The search covers 9 crystals that contain lead. Mean nearest-neighbour distance is calculated successively with AM05 in VASP until a value within 0.0300 Å of 2.1931 Å is found. The candidates and their known mean atomic mass:

```
candidate           structure  mean atomic mass (u)
Hf2Sn2Pb3C3               R3m                   125
TiSnPb2S6                Amm2                    77
NbGaPb2O6                Amm2                    67
Ru3Pb2Se2                R-3m                   125
HgPdPb4                  I422                   189
Ba2SnPbO6              P4/mmm                    70
GaPb2SbO6              P4/mmm                    70
SnPb4Se2S3             I4/mmm                   120
PbZrO3       cubic perovskite                    69
```

Trend used for selection, valid for crystals that contain lead: a higher mean atomic mass usually goes with a larger mean nearest-neighbour distance, according to earlier results.

First calculated: SnPb4Se2S3, with a mean nearest-neighbour distance of 2.9351 Å. Since the value is above the target, NbGaPb2O6 is chosen for its lower mean atomic mass (67 u). Result: 2.0324 Å. Linear estimate from the last two results: mean atomic mass ≈ 76 u. Nearest remaining candidate: TiSnPb2S6 (77 u), result 2.4144 Å. Too high. Next candidate with a lower mean atomic mass: PbZrO3 (69 u), result 2.2415 Å. The search ended without a match. Based on the results so far and the rule that guided the search, the wanted crystal should have a mean atomic mass between 67 u and 69 u. None of the untried candidates lies in that range. The closest result was that of PbZrO3, at 2.2415 Å.